## SiO2 (P3_221): locating a target minimum direct gap as a function of thickness of a film with (0001) faces

This search addresses the thickness of a film with (0001) faces at which SiO2 (P3_221) attains a minimum direct gap of 3.70 eV (tolerance 0.01 eV), using GPAW at the PBEsol level. Only the settings 5.5, 7.3, 9.1 and 10.9 Å were accessible to the calculations.

The search is started at 10.9 Å, where 3.85 eV is obtained.

The value from the first run at an extreme setting was found to be too high, which left settings on one side only. 7.3 Å was taken next and gave 3.70 eV. The result falls within the tolerance, and the search was terminated at this point.